Among 15 crystals that contain germanium, one with a mean nearest-neighbour distance of 1.9136 Å is sought. The tolerance is 0.0400 Å. Calculations use PBE in ABINIT 10.8.3 and cover one candidate per run. The table lists the known mean atomic mass of each candidate.

\begin{tabular}{lrr}
\hline
candidate & structure & mean atomic mass (u) \\
\hline
TiGe & zinc blende & 60.2 \\
Sc2SiGeO7 & Cm & 27.5 \\
Ge2SnO6 & C222 & 40.0 \\
HfGeO4 & I-4m2 & 52.5 \\
GeSn & zinc blende & 95.7 \\
SrGeN2 & P4/nmm & 47.1 \\
CaGe2 & R-3m & 61.8 \\
GeSnSe2 & P4/mmm & 87.3 \\
ZrGeO4 & Cmmm & 38.0 \\
Ti2PdPtSiGe & Pmm2 & 83.0 \\
TiGeO4 & Cmmm & 30.7 \\
Ti2NbGe6 & C222 & 69.4 \\
HfGeO4 & Cmmm & 52.5 \\
SiGe & Pmma & 50.4 \\
SiGe7 & P3m1 & 67.1 \\
\hline
\end{tabular}

For crystals that contain germanium, earlier results link the mean atomic mass to the mean nearest-neighbour distance. A higher mean atomic mass mostly means a larger mean nearest-neighbour distance. Candidates are chosen accordingly.

Run 1: Ti2PdPtSiGe. Result: 2.5572 Å. The value lies above the target. So the next candidate should have a lower mean atomic mass. SiGe is chosen, at 50.4 u. Its result is 2.4062 Å. Since the value is too high, Sc2SiGeO7 follows. Its mean atomic mass of 27.5 u is lower. The calculation gives 1.7622 Å. By a straight line through the last two points, the target needs a mean atomic mass of about 32.9 u. Of the remaining crystals, TiGeO4 is closest with 30.7 u. It yields 1.9244 Å. This crystal matches the target of 1.9136 Å. The search is complete after four runs.